The target is a volume per atom of 16.6 Å³ for ZrCu (CsCl type), with a tolerance of 0.3 Å³. The setting varied is share of Zr replaced by Zn, and each point is calculated with SevenNet-0 in SevenNet. Only 0, 33.3, 66.7 and 100 % can be used as settings for the runs.

The search begins at 0 %, with a result of 17.5 Å³. Too high a value from the first run, made at the outermost setting, leaves one side to search. Running 66.7 % next yields 14.6 Å³. A straight line through the two latest results crosses the target at roughly 21 %. With 33.3 % as the nearest available setting, the run gives 16.0 Å³. No setting meets the target. Adjacent settings 0 % and 33.3 % give results on either side of 16.6 Å³, neither within the tolerance. With 16.0 Å³, 33.3 % is the closer of the two. A linear estimate between them places the target at about 20 %.